The task is to find the pressure at which ZnPbTe2 (R-3m) has a lattice parameter a of 4.16 Å. A deviation of 0.01 Å is allowed. Each run is a calculation with LDA, done in SIESTA. Calculations are available only at 0, 1, 2, 3 and 4 GPa.

At 0 GPa, the first calculation gives 4.24 Å.

We have a value that is too high. It is known that pressure usually shortens the lattice parameters. This points to 1 GPa as the next setting. That run gives 4.21 Å.

Draw a straight line through the last two results. It meets the target near 2.7 GPa. We run at 3 GPa, the closest setting. The result is 4.16 Å.

This meets the target of 4.16 Å within the tolerance. The search took three runs.